Which biaxial strain in the (001) plane gives SrZn13 (Fm-3c) a mean nearest-neighbour distance of 2.52 Å? The tolerance is 0.01 Å. Runs with PBEsol in GPAW settle this. Runs are available only at the following settings: -3, -2, -1 and 0 %.

A first calculation at 0 % yields 2.59 Å. The result up to now is too high. The relevant fact is that stretching a crystal usually moves its atoms apart. This points toward -2 %. At -2 % the value is 2.54 Å.

A straight line through the last two runs reaches the target at about -2.8 %. The nearest available setting is -3 %. It gives 2.52 Å. The result matches the target of 2.52 Å within the tolerance. The search stops after three runs.